A search among crystals that contain scandium for a target transverse speed of sound

Which of 13 crystals that contain scandium has a transverse speed of sound of 4.597 km/s, within a tolerance of 0.090 km/s? To answer this, the transverse speed of sound of individual candidates is calculated in turn with PET-OMat-S in UPET.

The mean atomic mass of each candidate is already known and is listed in the following table.

```
candidate    structure  mean atomic mass (u)
ScTaSn2         Pmn2_1                 115.8
Y2Sc2AlInN6         Cm                  41.1
Sc2AlInN4         P2/m                  36.0
Sc4Fe3CoRh4       P2/m                  68.2
LaSc2FeO6           R3                  38.1
ScCr2         P6_3/mmc                  49.6
ScAl3In2N6        P31m                  36.6
YSc2N3           P-3m1                  36.8
YSc2GaN4          Pmmm                  38.1
ScFeBi2O6           R3                  61.5
ScAl2In2N5        C2/m                  39.9
Sc2AlGa3N6        P2/m                  34.2
ScAl2BiO6           R3                  40.4
```

Among crystals that contain scandium, a higher mean atomic mass has generally been found to accompany a lower transverse speed of sound in earlier results. The selection of candidates is guided accordingly.

As the first candidate, ScTaSn2 is calculated, yielding a transverse speed of sound of 1.787 km/s.

Since the result falls short of the target, the next candidate is chosen with a lower mean atomic mass. This is ScCr2, with a mean atomic mass of 49.6 u, and its calculation yields 2.333 km/s.

The result is below the target, which points to a crystal with a lower mean atomic mass. For Sc2AlInN4, with a mean atomic mass of 36.0 u, the value obtained is 4.606 km/s.

This crystal is therefore the one that was sought, and the search ends after three runs.